Among 13 crystals that contain selenium, one with a maximum zone-centre phonon frequency without LO shift of 356.8 cm⁻¹ to within 8.0 cm⁻¹ is sought. Each candidate in turn is calculated with PBE+D3(BJ) in the unnamed plane-wave code. The mean nearest-neighbour distance of every candidate is known from previous calculations and is collected in the following table.

| candidate | mean nearest-neighbour distance (Å) |
|---|---|
| GaAgSeS (P-6m2) | 2.44 |
| Ta2Mo2TeSe7 (P3m1) | 2.58 |
| Nb2Te3Se (P3m1) | 2.72 |
| Sn2Se3S (P-6m2) | 2.77 |
| ZrHf2Se5S (P3m1) | 2.65 |
| ReSeS (P6_3mc) | 2.43 |
| MoSeS (R3m) | 2.44 |
| BiSb3Te4Se2 (Cm) | 2.99 |
| Ga2Ag2Se3S (P3m1) | 2.50 |
| BiSbSe3 (C2/m) | 2.84 |
| Bi2Sb2Te5Se (Cm) | 3.00 |
| AlCuSe2 (R-3m) | 2.33 |
| GaInSe2 (P6_3mc) | 2.57 |

Since earlier results for crystals that contain selenium mostly pair a larger mean nearest-neighbour distance with a lower maximum zone-centre phonon frequency without LO shift, the candidates are chosen accordingly.

First, Ta2Mo2TeSe7 is calculated. Its maximum zone-centre phonon frequency without LO shift comes out as 336.1 cm⁻¹. The value falls short of the target, so the search moves to a smaller mean nearest-neighbour distance, taking Ga2Ag2Se3S (2.50 Å). Its result is 308.7 cm⁻¹. With Ga2Ag2Se3S, the value moved away from the target instead of toward it. Evidently the mean nearest-neighbour distance is not the only factor, and the search goes on. To raise the value, a crystal with a smaller mean nearest-neighbour distance is needed. AlCuSe2, with 2.33 Å, gives 378.1 cm⁻¹. The last two results, joined by a straight line, point to a mean nearest-neighbour distance of about 2.38 Å. The next candidate is ReSeS, whose mean nearest-neighbour distance of 2.43 Å comes closest, and it gives 359.2 cm⁻¹. This crystal is therefore the one sought, and the search ends.